A screen of crystals of space group P-4m2 for a chosen band gap

The aim was to identify which of 12 crystals of space group P-4m2 had a band gap of 0.63 eV within 0.09 eV. Candidates were calculated one after the other with HSE06 in VASP 6.6.1. The geometries were taken from an earlier relaxation with PBE.

The table below gives the known mean atomic mass of each candidate.

| candidate | mean atomic mass (u) |
|---|---|
| ZrHfO4 | 55.6 |
| AlInP2 | 50.9 |
| Ga4Sb2AsP | 78.5 |
| Ga2AsP | 61.3 |
| Ga4Sb3As | 89.9 |
| GeSiC2 | 31.2 |
| Al2SbAs | 62.7 |
| GaIn3Bi2As2 | 122.7 |
| Cd2TeS | 96.1 |
| Cs2Pb2Br3Cl3 | 102.6 |
| TaBiO4 | 75.7 |
| Li2ZnCdAs2 | 56.9 |

The selection relied on a trend observed earlier for crystals of space group P-4m2: where the mean atomic mass was higher, the band gap was mostly smaller.

We began with GeSiC2, which gave 2.35 eV. As the result was too high, Al2SbAs followed, with a higher mean atomic mass of 62.7 u. It gave 1.39 eV. A linear estimate from the last two results indicated a mean atomic mass of about 87.6 u. The nearest remaining candidate, Ga4Sb3As (89.9 u), yielded 0.48 eV. Drawing a straight line through the last two results gave an estimated mean atomic mass of about 85.4 u. The closest remaining candidate was Ga4Sb2AsP, with 78.5 u, which gave 0.58 eV. The search among crystals ended here, as this candidate matched the target within the tolerance.